This search targets a mean nearest-neighbour distance of 2.6797 Å, within 0.0009 Å, for In4SbAs2P (Amm2), varying the strain along [010] under uniaxial stress. All runs use PBE in SIESTA 5.4.2. Calculations are available only at the following settings: -1.6, -0.8, 0, +0.8 and +1.6 %.

At 0 %, the first run yields 2.6709 Å. It is known that stretching a crystal usually moves its atoms apart. As the value was too low, the search moved to +0.8 %, and the result was 2.6754 Å. A straight line through the last two runs reaches the target at about +1.56 %. The nearest available setting is +1.6 %, which gives 2.6800 Å. The result agrees with the target of 2.6797 Å within the tolerance, so no further runs were made.